### Candidates among crystals that contain scandium for a wanted elastic constant C33

The question was which of these 8 crystals that contain scandium has an elastic constant C33 of 161.39 GPa, give or take 5.00 GPa. I ran the candidates one by one with SevenNet-l3i5 in SevenNet.

Earlier calculations give the mean nearest-neighbour distance for each candidate:

```
candidate  structure  mean nearest-neighbour distance (Å)
Sc3AlO6          R32                                 2.00
Sc4S3O3          R32                                 2.27
ScAlIn2O6        R-3                                 2.00
ScAl5N6           R3                                 1.91
ScFe2RuO6         R3                                 2.02
Sc2GaInS6         R3                                 2.50
ScCu2IN2       I-4m2                                 2.17
LuY2ScO6          R3                                 2.16
```

I chose by mean nearest-neighbour distance. In earlier results for crystals that contain scandium, crystals with a larger mean nearest-neighbour distance mostly have a lower elastic constant C33. ScAl5N6 came first, with a result of 251.02 GPa. The result was above the target. So I went to a larger mean nearest-neighbour distance and chose ScCu2IN2 (2.17 Å). That gave 161.18 GPa. This one fits, so I stopped here.